We ask at which pressure the shortest interatomic distance of BP (zinc blende) reaches 1.879 Å, within 0.010 Å, and answer with PBE calculations in the unnamed code. Runs are available at -2, -1, 0, 1.8, 3, 4.2, 7, 9, 15, 18, 30, 45, 50, 60, 75 and 100 GPa and at no other setting.

A first calculation at 0 GPa gives 1.969 Å. The value so far is too high. Since pressure usually brings the atoms closer together, the search moves to 18 GPa, which gives 1.909 Å.

The linear estimate from the last two runs points to about 27.0 GPa, so we run at 30 GPa, the closest available setting. It yields 1.879 Å. The value is close enough to the target, so the search concludes after three runs.